Searching crystals of two elements for a chosen bulk modulus

Among 10 crystals of two elements, we look for one whose bulk modulus is 253.05 GPa, give or take 5.00 GPa, using SevenNet-0 in SevenNet to calculate one candidate after another.

From earlier calculations, the volume per atom of each candidate is already known:

| candidate | volume per atom (Å³) |
|---|---|
| Y2O3 (P-3m1) | 13.915 |
| IrO2 (rutile) | 10.996 |
| InP (wurtzite) | 26.352 |
| Ni3Pd (Pmmm) | 12.053 |
| ZrZn2 (cubic Laves) | 16.985 |
| Ta7In (Im-3m) | 18.555 |
| InAg3 (Cu3Au type) | 19.032 |
| TiPd (P4/mmm) | 15.767 |
| Ti2V (P-6m2) | 15.850 |
| MoP2 (C2/m) | 14.686 |

Earlier results for crystals of two elements show that those with a larger volume per atom mostly have a lower bulk modulus. This guides the choice of the next candidate. Calculated first, InP yields a bulk modulus of 56.70 GPa. The value is below the target, so the next choice is Ni3Pd, with a smaller volume per atom of 12.053 Å³, and it gives 202.93 GPa. The result is too low. Aiming higher, we pick a candidate with a smaller volume per atom, namely IrO2 with 10.996 Å³, and obtain 255.91 GPa. The value lies within the tolerance, which makes this crystal the answer to the search.